Which of 16 crystals of space group I4mm that contain aluminium has a formation energy of −0.471 eV/atom, within 0.100 eV/atom? We calculate the formation energy one candidate at a time with PBEsol in VASP.

For each candidate, the mean atomic mass is known in advance:

```
candidate    mean atomic mass (u)
Sc3Al3InN7                     31
AlIn3Co2Ni2                    76
AlCuSn                         70
CaLaAlO4                       39
ErMn2AlAs                      76
BaLaAlO4                       52
TiAlCu                         46
ZrHfAl6                        54
AlWMo                         102
CrAlMo                         58
Al4CoNiAg2                     55
MnAl4FeMo6                     66
AlGaInN3                       42
AlGaInAs3                      73
Ca3NbAlO7                      29
SrLaAlO4                       45
```

For crystals of space group I4mm that contain aluminium, earlier results show that the formation energy is mostly higher where the mean atomic mass is higher. We let this guide the search.

1. Candidate one: AlCuSn. Result: 0.062 eV/atom.
2. The last value is too high. A lower mean atomic mass points to MnAl4FeMo6, at 66 u, which gives −0.135 eV/atom.
3. The value is above the target. A lower mean atomic mass is therefore sought, and CrAlMo (58 u) is calculated next, giving −0.099 eV/atom.
4. This step, to CrAlMo, went against the expected trend and away from the target. So the mean atomic mass is only part of the picture, and the search continues. As the last result is too high, we pick BaLaAlO4, whose mean atomic mass of 52 u is lower, and find −3.200 eV/atom.
5. Following a straight line through the last two points, we look for a mean atomic mass near 57 u. That leads to Al4CoNiAg2 (55 u), with a result of −0.268 eV/atom.
6. The last value is too high. A lower mean atomic mass points to ZrHfAl6, at 54 u, which gives −0.459 eV/atom.

The result is close enough to −0.471 eV/atom, so we have found the crystal we were after.